Calculations with PET-OMat-S in UPET were used to find the share of S replaced by Te at which Cd6SeS5 (Cm) attains a transverse speed of sound of 1.550 km/s, within 0.010 km/s. The settings available for the runs are limited to 0, 20, 60, 80 and 100 %.

The search was begun at 80 %, where 1.579 km/s was obtained.

As the value was too high and the direction of change was not yet known, a second run was made at 60 %. It gave 1.641 km/s.

As the value moved away from the target, the next run was placed at 100 %, on the other side. It gave 1.552 km/s.

With this, the target was reached to within the tolerance after three runs in total.